Which of 10 crystals of space group R-3m that contain selenium has a band gap of 1.237 eV, within 0.050 eV? To answer this, candidates are calculated one after another with WC in FLEUR. The crystal structures had been relaxed with PBEsol before these calculations. Each candidate's mean atomic mass is known in advance and is given in the following table.

\begin{tabular}{lr}
\hline
candidate & mean atomic mass (u) \\
\hline
TlBiSe2 & 143 \\
RbLaSe2 & 96 \\
CaPbSe2 & 101 \\
Cd2TeSe & 108 \\
Hg5Se2S3 & 126 \\
NaCrSe2 & 58 \\
SrPbSe2 & 113 \\
CaPb3Se2S2 & 110 \\
SrPb3Se2S2 & 116 \\
BaPb3Se2S2 & 123 \\
\hline
\end{tabular}

Earlier results for crystals of space group R-3m that contain selenium show that those with a higher mean atomic mass mostly have a smaller band gap. This was used to guide the choice of the next candidate.

The first calculation, for CaPb3Se2S2, gives 0.602 eV.

The value lies below the target. The next candidate, RbLaSe2, has a lower mean atomic mass of 96 u and gives 2.181 eV.

From a straight line through the last two results, the target should lie at a mean atomic mass of about 104 u. CaPbSe2, at 101 u, is the nearest of those left and gives 1.263 eV.

The result matches the target of 1.237 eV within the tolerance, so this crystal is the one sought.